## Tuning the volume per atom of ZnPt6Sn (P4/mmm) by strain along [001] under uniaxial stress

For ZnPt6Sn (P4/mmm), we look for the strain along [001] under uniaxial stress that gives a volume per atom of 15.932 Å³ within 0.009 Å³. The volume per atom is calculated with PBE, using VASP 6.6.1. Only the following settings can be used in a run: -2.4, -1.2, 0, +1.2 and +2.4 %.

We start at -2.4 %. The result is 15.858 Å³. At this point the result is too low. It is known that stretching a crystal usually gives it more volume. Applying this, the next setting is 0 %, and the run gives 15.936 Å³. This lies within the tolerance around the target, and the search is complete after two runs. Interpolated between the runs, the setting that gives exactly 15.932 Å³ is about -0.12 %.